Target: a lattice parameter c of 5.13 Å for Al3Pt2 (P-3m1), within 0.01 Å. The pressure is varied in r2SCAN runs with VASP. Settings are limited to 0, 4, 8, 12 and 16 GPa.

Starting at 16 GPa gives 5.08 Å.

Pressure usually shortens the lattice parameters. With the current value too low, the next setting is 12 GPa, which yields 5.10 Å.

The last step went the right way but not far enough, so the next run goes further, to 4 GPa: 5.16 Å.

Drawing a straight line through the last two results puts the target near 8.0 GPa. The closest available setting is 8 GPa, which gives 5.13 Å.

The target, 5.13 Å, is reached within tolerance, so the search ends here after four runs.